We look for the share of Cs replaced by K that brings the mean nearest-neighbour distance of CsRbBr2 (P4/mmm) to 3.628 Å, within 0.007 Å, using SevenNet-l3i5 calculations in SevenNet. Only the settings 0, 33.3, 66.7 and 100 % are available for runs.

First run: 66.7 %, giving 3.556 Å. The result falls short of the target. A second run, at 0 %, shows the direction and gives 3.702 Å.

A straight line through the last two runs reaches the target at about 34 %. The nearest available setting is 33.3 %, which gives 3.631 Å. The target 3.628 Å is met within the tolerance, and the search ends.